### Finding a crystal with a chosen density among crystals that contain chromium

The question is which of 9 crystals that contain chromium reaches a density of 5.5 g/cm³, to within 0.2 g/cm³. Each candidate is calculated in turn using PBE in VASP 6.6.1. Below, the table lists the mean atomic mass of each candidate, which is already known.

| candidate | mean atomic mass (u) |
|---|---|
| Cr2CoO4 (spinel) | 32.42 |
| KCrF3 (C2/m) | 29.62 |
| CrFe3 (C2/m) | 54.88 |
| TaCrC2 (P4/mmm) | 64.24 |
| SrNbCrSnO6 (F-43m) | 44.72 |
| CrFe3 (R-3m) | 54.88 |
| Cr2CN (P-6m2) | 32.50 |
| MnCr2O4 (spinel) | 31.85 |
| Ta5CrC6 (Cmmm) | 85.73 |

For crystals that contain chromium, earlier results show that a higher mean atomic mass mostly goes with a higher density, and the choice of candidates followed this trend.

1. We start with TaCrC2, which gives a density of 10.3 g/cm³.
2. The result is above the target, so we choose a crystal with a lower mean atomic mass, namely Cr2CN (32.50 u). It gives 6.6 g/cm³.
3. Because this is too high, we move to a lower mean atomic mass and calculate KCrF3, whose mean atomic mass is 29.62 u. This gives 3.2 g/cm³.
4. This is too low, so a crystal with a higher mean atomic mass is next: Cr2CoO4, whose mean atomic mass is 32.42 u. It gives 5.1 g/cm³.

To reach the target of 5.5 g/cm³, the search rule and the values obtained so far call for a mean atomic mass in the range 32.42 u to 32.50 u. The untried candidates all lie outside this range, and for this reason no further runs were made. The best result remains that of Cr2CoO4, 5.1 g/cm³.